Here the goal is a lattice parameter c of 6.5118 Å for SiO2 (P4_12_12), within 0.0700 Å, and the setting to vary is share of Si replaced by C. All runs use PBEsol in the unnamed plane-wave code. Keep in mind that calculations could only be done for 0, 25, 50, 75 and 100 %.

At 100 %, the first calculation comes out at 5.5804 Å. With the first run at the end of the range already too low, the search could only move one way. Running 50 % gave 6.2272 Å. The last two results, joined by a straight line, hit the target at roughly 28 %. So next is 25 %, giving 6.5194 Å. That is within tolerance of the target, so the search stops here.